The task is to find the share of W replaced by Mn that brings the density of states near the Fermi level of W7Mo (P-4m2) to 0.658 states/eV per atom, within 0.009 states/eV per atom. Each run is a PBEsol calculation in the unnamed code. Only the settings 0, 3.57, 7.14 and 14.29 % are open to us.

The search starts at 0 %, which gives 0.469 states/eV per atom. The first run used an extreme setting. Its value is too low. Only settings on one side remain. The next run uses 3.57 %. It gives 0.502 states/eV per atom.

Right direction, not yet far enough. The run at 14.29 % yields 0.653 states/eV per atom. This meets the target within the tolerance. The search took three runs.